## Pressure as a means of setting the density of Hf2TiN2O (I4/mmm)

The aim is to find the pressure at which Hf2TiN2O (I4/mmm) has a density of 11.835 g/cm³, to within 0.030 g/cm³. Calculations were carried out with PET-OMat-S in UPET. The setting may take the values 0, 4, 8, 12 and 16 GPa and no others.

The first run, at 4 GPa, gives 11.330 g/cm³. So far the value is too low. It is known that pressure raises the density. The search therefore continues with 12 GPa, and the result is 11.666 g/cm³. A straight line through the last two runs reaches the target at about 16.0 GPa. The nearest available setting, 16 GPa, gives 11.828 g/cm³. The result is within the tolerance, so no further runs are needed. The search required three runs in total.